Calculations at the PET-OMat-S level in UPET are used here to find, one by one, which of 13 crystals that contain calcium has a shear modulus of 8.8 GPa, within 2.0 GPa. From earlier calculations, mean nearest-neighbour distance is already known for each candidate:

```
candidate              mean nearest-neighbour distance (Å)
CaCuO2 (P4/mmm)                                     2.0801
CaAl2GeO6 (Fm-3m)                                   2.0288
Ca4Bi2O (I4/mmm)                                    2.7277
Ca4IBr7 (Cm)                                        2.9312
Ca4Sc2Mn2O11 (P4/mmm)                               2.0654
CaGe2 (P6_3mc)                                      2.7174
CaGaNi2Si (I4mm)                                    2.4746
SrCa (R-3m)                                         4.0883
CaLuScTe2Se2 (P2/m)                                 2.8183
CaCoPdP2 (I-4m2)                                    2.4701
CaMgAsI (Pmm2)                                      2.7597
CaLi3MnP3 (R-3)                                     2.3812
Ca3Ag3As2P (P-62c)                                  2.8107
```

Guiding the choice is a rule from earlier results for crystals that contain calcium: as mean nearest-neighbour distance rises, shear modulus mostly falls. For the first candidate, CaGaNi2Si, the shear modulus comes out at 29.6 GPa. Too high. Next is Ca4IBr7, whose mean nearest-neighbour distance of 2.9312 Å is larger, with a result of 10.0 GPa. With this result the crystal that was looked for has been found.